The aim is to find, among 14 crystals that contain oxygen, one with a volume per atom of 13.9 Å³ (tolerance 0.2 Å³). Each candidate is calculated in turn with PBEsol in VASP 6.6.1. Candidates and their mean atomic mass, known beforehand:

\begin{tabular}{lrr}
\hline
candidate & structure & mean atomic mass (u) \\
\hline
NbVIr2O8 & Imm2 & 54.7 \\
Sr3HfSn2O9 & P4/mmm & 54.9 \\
NbVAg2O6 & Fm-3m & 45.6 \\
BaHf2PbO6 & Pm & 79.8 \\
Ca3PbO4 & C2/m & 48.9 \\
WPbO5 & Pm & 67.3 \\
ZrZnSeO2 & P4/mmm & 53.5 \\
RbLaSn2O6 & P4/mmm & 55.8 \\
Sr2NiSO6 & I4/m & 36.2 \\
ZrSi2GeO8 & Pm & 29.0 \\
FeRuBi2O6 & C2/m & 67.1 \\
MgCuO2 & R-3m & 30.0 \\
Ca2ScTaO6 & P4/mmm & 40.2 \\
SrHfTaNbO8 & Cm & 55.7 \\
\hline
\end{tabular}

Among crystals that contain oxygen, a higher mean atomic mass has mostly gone with a larger volume per atom in earlier results. The choice follows this. The search begins with Ca2ScTaO6, at 12.8 Å³. Too low. Next is NbVAg2O6, with the higher mean atomic mass of 45.6 u, giving 11.3 Å³. With NbVAg2O6, the value went the wrong way, which shows that the mean atomic mass is not the only factor. We go on. Since the value is too low, we pick WPbO5 with its higher mean atomic mass (67.3 u) and obtain 13.9 Å³. That matches 13.9 Å³ within tolerance, and this crystal is the one looked for, found after three runs.